The task is to find a crystal among 10 crystals of space group P6_3/mmc whose maximum zone-centre phonon frequency without LO shift is 245.9 cm⁻¹. A deviation of 20.0 cm⁻¹ is allowed. We calculate one candidate after another with LDA in SIESTA.

We start from known values. The table shows the volume per atom of each candidate, taken from earlier calculations.

| candidate | volume per atom (Å³) |
|---|---|
| NaLiTe2 | 26.3 |
| NaLiS2 | 17.9 |
| NbC | 12.8 |
| LiNbO2 | 9.2 |
| AgGeB | 14.4 |
| InCuO2 | 13.3 |
| GaTe | 29.3 |
| MoTe2 | 24.4 |
| TaC | 12.6 |
| PdIrGe | 14.1 |

Earlier data on crystals of space group P6_3/mmc help here. In these, the maximum zone-centre phonon frequency without LO shift is mostly lower where the volume per atom is larger. This tells us which candidate to try. We start with NbC. The result is 701.9 cm⁻¹. This is too high. So we pick a crystal with a larger volume per atom: NaLiTe2, with 26.3 Å³. It gives 247.5 cm⁻¹. This crystal meets the tolerance. The search ends after two runs.